We are looking for a crystal with a density of states near the Fermi level of 0.65 states/eV per atom, give or take 0.03 states/eV per atom, among 10 crystals that contain tantalum. Each candidate is calculated in turn with r2SCAN, using VASP 6.6.1. These runs used structures relaxed previously with PBEsol.

Each candidate's mean atomic mass is already on hand and is given in the table below.

```json
[
  {"candidate": "TaCu (Cmcm)", "mean atomic mass (u)": 122.25},
  {"candidate": "Ta3Mo (P2/m)", "mean atomic mass (u)": 159.70},
  {"candidate": "TaAl2 (P6/mmm)", "mean atomic mass (u)": 78.30},
  {"candidate": "Ca2TiTaO6 (P4/mmm)", "mean atomic mass (u)": 40.50},
  {"candidate": "TiTaVC3 (P3m1)", "mean atomic mass (u)": 52.63},
  {"candidate": "Ta3Cu (Cu3Au type)", "mean atomic mass (u)": 151.60},
  {"candidate": "TiTaAl2 (Pmmm)", "mean atomic mass (u)": 70.70},
  {"candidate": "TaNbN2 (Pmm2)", "mean atomic mass (u)": 75.47},
  {"candidate": "Ta2NbAs2P (Pm)", "mean atomic mass (u)": 105.94},
  {"candidate": "TiTaNb2Ru4 (Amm2)", "mean atomic mass (u)": 102.36}
]
```

Previous results suggest that, for crystals that contain tantalum, the density of states near the Fermi level is mostly higher where the mean atomic mass is higher. Candidates are picked with this in mind.

The calculation for TiTaNb2Ru4, the first candidate, gives 0.87 states/eV per atom.

As the result is above the target, the next candidate should have a lower mean atomic mass. TaAl2, at 78.30 u, comes out at 0.64 states/eV per atom.

That is the one. Two runs in all.